We set out to find which biaxial strain in its plane gives NaBiCl4 (single layer) a mean nearest-neighbour distance of 2.775 Å, within 0.001 Å, by calculating with MACE-MPA-0 in MACE 0.3.16. Only certain settings are open to the calculations here, namely 0, +1, +2 and +4 %.

The opening run is made at 0 % and returns 2.756 Å. At this point the value is too low. It is well established that stretching a crystal usually moves its atoms apart, so +1 % is the sensible next step. It gives 2.761 Å.

The linear estimate from the two latest runs is about +3.8 %. Running at +4 %, the nearest possible setting, gives 2.775 Å. The result is within the tolerance, so the search finishes after three runs.